## Selection of a crystal with a chosen band gap from crystals of four elements

Among 11 crystals of four elements, one is sought whose band gap equals 0.66 eV to within 0.08 eV. Candidates are calculated one by one with r2SCAN in GPAW. The formation energy of each candidate is known from earlier calculations and is listed below.

| candidate | formation energy (eV/atom) |
|---|---|
| Hf2TiGeO8 (Cm) | −3.04 |
| Li4NiHg2Sn (R3m) | −0.31 |
| Cs2AgAuCl6 (I4/mmm) | −1.32 |
| Co3Mo3Si2Sn2 (Pm) | 0.02 |
| MgIn4CdS8 (F-43m) | −0.95 |
| CaY4CdSe8 (F-43m) | −1.99 |
| CdAgAsS3 (Cc) | −0.39 |
| InCu2Au2Sn (I4mm) | −0.12 |
| TiVSi2Ge2 (F222) | −0.33 |
| Sc2AlInN4 (P4mm) | −1.30 |
| Mg3Si2GeP6 (P31m) | −0.29 |

Among crystals of four elements, a higher formation energy has mostly gone with a smaller band gap in earlier results. The choice of candidates follows this. For the first candidate, CaY4CdSe8, the calculated band gap is 1.75 eV. The value lies above the target. Next comes Sc2AlInN4, which has a higher formation energy, namely −1.30 eV/atom, and gives 0.59 eV. This is the crystal sought. The search ends after two runs.